Among 11 crystals of four elements, one with a band gap of 1.834 eV is wanted. Results within 0.020 eV count as a match. The band gap comes from PBE0 calculations in the unnamed plane-wave code, done for one candidate after another. The atomic positions and cells were relaxed with PBE+D3(BJ) beforehand. The mean atomic mass is already known for every candidate. It is listed in the table below.

\begin{tabular}{lr}
\hline
candidate & mean atomic mass (u) \\
\hline
In4TeSeS2 (P3m1) & 91.25 \\
Mo4TeSe4S3 (Cm) & 76.96 \\
TiSi4Sn3S16 (I-4m2) & 42.89 \\
Ga4TeSeS2 (P3m1) & 68.70 \\
GaInSeS (R3m) & 73.89 \\
GaIn3TeSe3 (P3m1) & 97.34 \\
GaB3P2N2 (Imm2) & 24.01 \\
TiSi2SnS8 (P-42m) & 39.94 \\
ZrHf2PtS8 (P-1) & 74.98 \\
AlIn3TeSe3 (P3m1) & 91.99 \\
Ti3Si4SnS16 (I-4m2) & 36.98 \\
\hline
\end{tabular}

Among crystals of four elements, a higher mean atomic mass mostly goes with a smaller band gap. This is known from earlier results. It helps us choose the next candidate. The search begins with Ga4TeSeS2. Its band gap is 1.764 eV. Since the value is too low, the search moves to a lower mean atomic mass. The next candidate is TiSi2SnS8, with 39.94 u. It gives 1.820 eV. The result lies within the tolerance. This crystal is the answer, found after two runs.